Among 14 films that contain indium, which one reaches a surface energy of 0.553 J/m² within 0.030 J/m²? PBE calculations in the unnamed plane-wave code test one candidate at a time. The mean nearest-neighbour distance of each candidate is known from earlier calculations and is listed below.

```
candidate,crystal structure,film,mean nearest-neighbour distance (Å)
Ga5InAs3P3(10-10),P31m,6.0 Å,2.40
InTlP2(11-20),R3m,10.7 Å,2.58
AlIn6(100),C2/m,5.8 Å,3.13
TiNbInC(11-20),P-6m2,7.9 Å,2.31
MgIn3(100),I4/mmm,11.5 Å,3.25
YGaIn2N4(010),Cm,8.9 Å,2.05
GaIn2Sb2As(010),Cm,4.5 Å,2.59
GaInO3(0001),R-3,19.1 Å,2.01
GaIn4Bi5(100),I-4m2,4.8 Å,2.88
AlGaIn3Sb3N2(010),Cm,6.0 Å,2.24
In4P3N(11-20),R3m,10.2 Å,2.40
In2Ni3Bi2(001),C2/m,5.2 Å,2.64
Al2Ga2InSb5(11-20),R3m,8.9 Å,2.70
AlGaInBSb4(010),Cm,10.7 Å,2.50
```

The search is guided by a trend seen in earlier results for films that contain indium: where the mean nearest-neighbour distance is larger, the surface energy is mostly lower.

First comes InTlP2(11-20). Its surface energy is 0.481 J/m².

This is too low, so the next candidate has a smaller mean nearest-neighbour distance: Ga5InAs3P3(10-10), at 2.40 Å. It gives 0.537 J/m².

This is the crystal that was looked for, and the search stops here.